Selecting among crystals that contain magnesium by longitudinal speed of sound

We look for a crystal with a longitudinal speed of sound of 4.1 km/s, within 0.2 km/s, among 12 crystals that contain magnesium. Candidates are calculated one at a time with PET-MAD-S 1.6, using UPET 0.3.1.

The following table gives the volume per atom of the candidates, based on earlier calculations.

```
candidate,volume per atom (Å³)
MgCu7Se2S6 (P3m1),18.523
CsMgF3 (cubic perovskite),14.730
MgGeN2 (P3m1),11.956
MgH2 (rutile),9.994
MgAgP (P4/nmm),17.634
MgBeCd2Te4 (P3m1),31.638
MgIn (R-3m),22.720
Mg10Al3Sn (Cm),21.600
Mg2Cd4Te5Se (Pmm2),33.587
Mg3Sn (Cu3Au type),22.101
Mg10Al3Cd (Cm),21.359
NaMgF3 (Pnma),11.090
```

Earlier results for crystals that contain magnesium show that those with a larger volume per atom mostly have a lower longitudinal speed of sound. This guides the choice of candidates.

A first calculation for MgCu7Se2S6 gives a longitudinal speed of sound of 4.8 km/s.

That is too high. A candidate with a larger volume per atom is needed, so Mg3Sn (22.101 Å³) comes next and gives 4.8 km/s.

The result is above the target. We therefore move to a crystal with a larger volume per atom, namely MgIn (22.720 Å³), which gives 3.6 km/s.

Summary of the search: no match was found. The volume per atom of the wanted crystal is expected to lie between 22.101 Å³ and 22.720 Å³, based on the values obtained so far and the selection rule. The untried candidates all fall outside this range. The closest computed value is 3.6 km/s, for MgIn.